A refractive index of 4.34, within 0.10, is the target for a search among 10 crystals with the half-Heusler structure. Each candidate is calculated in turn with PBEsol in VASP 6.6.1. For each candidate, the band gap has been obtained in earlier calculations. The values are as follows.

| candidate | band gap (eV) |
|---|---|
| LiMgN | 2.4 |
| CsKSe | 1.8 |
| TiCoP | 1.4 |
| HfPdSi | 0.7 |
| ZrNF | 3.2 |
| TiIrSb | 0.8 |
| BaHF | 3.6 |
| TaRuP | 0.5 |
| TiNiGe | 0.6 |
| ZrRhAs | 1.3 |

Among crystals with the half-Heusler structure, a larger band gap has mostly gone with a lower refractive index in earlier results. The choice of candidate is guided by this.

For LiMgN, the first candidate, a refractive index of 2.24 is obtained. As the last value lies below the target, TaRuP, with a smaller band gap of 0.5 eV, follows. It yields 4.37. This is the crystal that was looked for. The search is concluded after two runs.